**Ga2SeS (P-6m2): finding the pressure for a given mean nearest-neighbour distance**

The task is to find the pressure at which Ga2SeS (P-6m2) has a mean nearest-neighbour distance of 2.373 Å, within 0.001 Å. The runs use LDA in SIESTA. Only the following settings are available: 0, 1, 2 and 3 GPa.

The first run is at 0 GPa. It gives 2.389 Å.

Because pressure usually brings the atoms closer together and the current value is too high, the next setting to try is 1 GPa. This yields 2.380 Å.

From the last two runs, a straight line puts the target at about 1.8 GPa. At 2 GPa the value is 2.372 Å.

The tolerance is met. The search stops here.